Among 8 crystals of space group P-4m2, we seek one with a Debye temperature of 172 K within 20 K. The calculations use r2SCAN+D3(BJ) as implemented in VASP, one candidate at a time. The mean atomic mass is already known for every candidate, as listed below.

| candidate | mean atomic mass (u) |
|---|---|
| B2SbAs | 54.6 |
| Al3GaSb2P2 | 57.0 |
| Al2SbAs | 62.7 |
| Ga2SbAs | 84.0 |
| InBN2 | 38.4 |
| In2SbAs | 106.6 |
| CdSnAs2 | 95.2 |
| Hg2SeS | 128.1 |

The choice of candidates follows a trend in earlier results for crystals of space group P-4m2. There, a higher mean atomic mass mostly comes with a lower Debye temperature. We compute B2SbAs first and obtain 571 K. The value lies above the target, so we move to a higher mean atomic mass. Hg2SeS has 128.1 u and gives 137 K. The value lies below the target, so we move to a lower mean atomic mass. In2SbAs has 106.6 u and gives 219 K. A total of three runs did not yield the wanted crystal. The search rule, together with these results, points to a mean atomic mass between 106.6 u and 128.1 u. None of the untried candidates has a mean atomic mass within these bounds. The result closest to the target was that of Hg2SeS, at 137 K.